Our question is at what biaxial strain in the (001) plane the density of GeC (rock salt) reaches 6.615 g/cm³, allowing a tolerance of 0.020 g/cm³. To answer it, we run calculations with PBEsol in CP2K. Only -3, -1.5, 0, +1.5 and +3 % are available as settings for the runs, and any answer must be chosen from among them.

We begin with a first run at -1.5 %, which gives 6.716 g/cm³. Since the result so far is too high and since stretching a crystal usually lowers its density, the sensible next step is 0 %. Running it gives 6.624 g/cm³. This is close enough to 6.615 g/cm³ to count as a match, so no further runs are needed. In total we made two runs.